**Matching a required shear modulus within a set of crystals that contain aluminium**

Target: a shear modulus of 21 GPa, within 1 GPa, among 11 crystals that contain aluminium. Each candidate is calculated with PET-OMat-S in UPET 0.3.1, one after the other. Values of the mean nearest-neighbour distance, known from earlier calculations, are available for every candidate:

| candidate | mean nearest-neighbour distance (Å) |
|---|---|
| AlBSb2 (P-4m2) | 2.444 |
| CrAl2FeGe2 (P-4m2) | 2.533 |
| Al2Ni3Cu3 (Pmm2) | 2.532 |
| AlInAs2 (P3m1) | 2.540 |
| Al2Ga3Bi2Sb3 (R3m) | 2.715 |
| Al6PN5 (P3m1) | 1.940 |
| Zn2CrAl3S8 (R-3m) | 2.371 |
| Al2CoCu (Heusler) | 2.525 |
| Al3In5Sb6P2 (Pm) | 2.633 |
| Al4Ga4As3P5 (Cm) | 2.404 |
| AlGaIn2Sb4 (Pmm2) | 2.753 |

Among crystals that contain aluminium, a larger mean nearest-neighbour distance mostly goes with a lower shear modulus, according to earlier results. This guides the choice of candidates.

Calculation of Al4Ga4As3P5 comes first and gives 44 GPa. With the value too high, Al3In5Sb6P2 follows, with a larger mean nearest-neighbour distance of 2.633 Å. It yields 24 GPa. Drawing a straight line through the last two results places the target near a mean nearest-neighbour distance of 2.667 Å. Next is Al2Ga3Bi2Sb3 (2.715 Å), which gives 25 GPa. Against expectation, Al2Ga3Bi2Sb3 moves the result away from the target. Since mean nearest-neighbour distance does not account for everything, the search proceeds. Since the value is above the target, a crystal with a larger mean nearest-neighbour distance is chosen next. This is AlGaIn2Sb4, at 2.753 Å, and it gives 22 GPa. This crystal meets the target of 21 GPa, found after four runs.